The question in this section is which of 17 crystals of space group P-3m1 has a formation energy of -3.25 eV/atom, to within 0.10 eV/atom. The formation energy was calculated one candidate at a time with SevenNet-l3i5 in SevenNet 0.13.0. Values of the mean nearest-neighbour distance from earlier calculations are available for all the candidates and are listed in the table.

| candidate | mean nearest-neighbour distance (Å) |
|---|---|
| Ga3Te2S | 2.7815 |
| Hf2NbO6 | 2.1908 |
| Ga3Ni2 | 2.4541 |
| CoCu | 2.4840 |
| La2O3 | 2.4426 |
| CrCoTe2 | 2.6955 |
| Hf2AlC3 | 2.2653 |
| ReMoP2 | 2.4267 |
| NiPd | 2.5362 |
| Ba2SrO3 | 2.7199 |
| Ti3Mo3Si2C4 | 2.2150 |
| ZrCrSb2 | 2.7845 |
| LiNbO2 | 2.0753 |
| LuScAl2O6 | 1.9314 |
| ZrAlWC | 2.3482 |
| Ta7CrN8 | 2.2201 |
| Zr4Al2CN | 2.4683 |

Earlier results for crystals of space group P-3m1 show that those with a larger mean nearest-neighbour distance mostly have a higher formation energy, and this was used to guide the choice of candidates. The calculation for ZrAlWC, the first candidate, gives -0.30 eV/atom. Since the result is too high, I moved to LuScAl2O6, whose mean nearest-neighbour distance is smaller at 1.9314 Å, and this gives -3.29 eV/atom. This lies close enough to the target of -3.25 eV/atom, so the search ended with this crystal after two runs.